### Tuning the transverse strain of NbPO5 (Pnma) by strain along [100] under uniaxial stress

This exercise finds the strain along [100] under uniaxial stress giving NbPO5 (Pnma) a transverse strain of -0.7 %, within 0.1 %. All runs are PBEsol calculations in VASP 6.6.1. The calculations can be set up for the following settings and no others: -2, -1, +1 and +2 %.

Starting at +1 % gives -0.3 %. The value so far is too high. Since a crystal that is stretched in one direction usually shrinks across it, the next run uses +2 %. It gives -0.7 %. This meets the target of -0.7 % within the tolerance, and the search stops.